Which of 11 crystals of space group I4/mmm has a band gap of 3.02 eV within 0.10 eV? Band gap is calculated one candidate at a time with HSE06@PBE in GPAW 26.7.0. Geometries come from a relaxation with r2SCAN. The candidates with their known mean atomic mass:

```
candidate    mean atomic mass (u)
Na2HgO2                        56
Sr2Ca2As2O                     60
Ag5Cl4F                        70
Ta2O5                          63
Y2MgO4                         38
Cs2Cd2Br5Cl                    93
Sr4Bi2O                       112
Bi2Cl5F                        77
Cd4CCl4                        67
Cs2HgO2                       100
K2PdH4                         27
```

In earlier results for crystals of space group I4/mmm, mean atomic masses and band gaps mostly move in opposite directions: a higher mean atomic mass usually means a smaller band gap. This guides the choice. The first candidate, Sr4Bi2O, gives 1.54 eV. Since the target is undershot, the next candidate is Bi2Cl5F, whose mean atomic mass is lower at 77 u, and it returns 1.92 eV. Since the result falls short, the next pick has a lower mean atomic mass: Na2HgO2 at 56 u, yielding 3.09 eV. Match found after three runs: this crystal meets 3.02 eV within tolerance.